For Sr3P2O8 (R-3m), we search for the biaxial strain in the (0001) plane at which the density equals 4.683 g/cm³ within 0.008 g/cm³. All runs use LDA in VASP. The set of possible settings consists of -0.8, 0, +0.8 and +1.6 % and nothing in between.

A first run at 0 % returns 4.742 g/cm³. The current result is too high. We use the fact that stretching a crystal usually lowers its density and choose +1.6 % as the next setting. This run gives 4.635 g/cm³.

The last two runs, joined by a straight line, reach the target near +0.88 %. The run at +0.8 %, the nearest setting, returns 4.688 g/cm³. This matches the target 4.683 g/cm³ within the tolerance, so no further run is needed. The search uses three runs.